Task: find the biaxial strain in the (001) plane at which the volume per atom of Zr2TaNbN4 (Pmm2) reaches 11.49 Å³, within 0.03 Å³. Calculations with PET-MAD-S 1.6 in UPET 0.3.1 answer this. Runs are possible only at -1, 0, +1 and +2 %.

A first calculation at 0 % returns 11.29 Å³.

Current value: too low. It is known that stretching a crystal usually gives it more volume. Accordingly, +1 % comes next and gives 11.47 Å³. Here the search ends, since the result is within the tolerance.